The question is which biaxial strain in its plane brings the film height of Sc2GeTe2S2 (single layer) to 9.836 Å, within 0.010 Å. Calculations with LDA in GPAW answer it. The set of possible settings is limited to -1, 0, +1 and +2 %.

Starting at 0 % yields 9.763 Å.
That is too low. The direction is not yet clear, so a second run follows at -1 %. It gives 9.836 Å.
This matches the target within the tolerance. The search ends here.